Searching crystals that contain carbon for a target elastic constant C44

We look for a crystal among 14 crystals that contain carbon whose elastic constant C44 is 35.2 GPa, to within 7.0 GPa. Each candidate is calculated separately with PET-OMAD-S, using UPET. We begin from values obtained in earlier calculations. The formation energy of each candidate is shown below.

| candidate | formation energy (eV/atom) |
|---|---|
| NbSiGeC (P3m1) | 0.143 |
| W2SiC (P4/mmm) | 0.816 |
| NbMo2CN2 (P-6m2) | −0.743 |
| SiGe3C2 (P6_3/mmc) | 0.856 |
| HfTa2SiC4 (P3m1) | −0.034 |
| Ta4VC5 (R-3m) | −0.641 |
| VSiC2 (P6_3mc) | 0.076 |
| Sc2GaC2 (I4/mmm) | −0.439 |
| Ge2Pb5C3 (R3m) | 1.095 |
| NbSnC2 (P-3m1) | 0.471 |
| Si2GeSnC2 (I-4m2) | 0.400 |
| AlCN2 (P6_3/mmc) | −0.258 |
| TiTa2MoC2 (P3m1) | −0.579 |
| Ta6AlGeC4 (P-6m2) | −0.609 |

Among crystals that contain carbon, a higher formation energy mostly goes with a lower elastic constant C44, as earlier results show. We use this to choose which candidate to calculate.

We begin with Ge2Pb5C3. Result: 12.8 GPa. That is too low, so a crystal with a lower formation energy is next: SiGe3C2, with a formation energy of 0.856 eV/atom. It gives 38.8 GPa. This crystal is therefore the one we were looking for, and the search ends after two runs.